At which biaxial strain in the (010) plane does the in-plane stress of TaAlO4 (Pbcn) come to 2.1 GPa, within 0.5 GPa? We answer this with PBEsol calculations in VASP. Calculations are available only at -1, -0.5, +0.5 and +1 %.

The calculation at -1 %, the starting point, gives -4.6 GPa.

It is known that more stretching needs more tensile stress. As the result was too low, the search moved to -0.5 % and obtained -2.3 GPa.

A straight line through the last two runs reaches the target at about +0.46 %. The nearest available setting, +0.5 %, gives 2.2 GPa.

This result lies within the tolerance, which ends the search after three runs.